AlN (wurtzite): strain along [0001] under uniaxial stress required for a given minimum optical phonon frequency

Target: a minimum optical phonon frequency of 230.9 cm⁻¹ within 0.5 cm⁻¹ for AlN (wurtzite). Variable: strain along [0001] under uniaxial stress. Calculations: PBEsol, CP2K. Given: calculations can be carried out at -2, -1, 0, +1 and +2 % and at no intermediate or further setting.

First result, at +1 %, is 233.2 cm⁻¹.

The value is too high. One run does not give the direction, so a second run follows at 0 %: 235.8 cm⁻¹.

By a straight line through the last two points, the target lies at about +1.9 %. Next run at +2 %, the nearest possible setting, gives 231.1 cm⁻¹.

The result lies within the tolerance around the target 230.9 cm⁻¹. The search stops after three runs.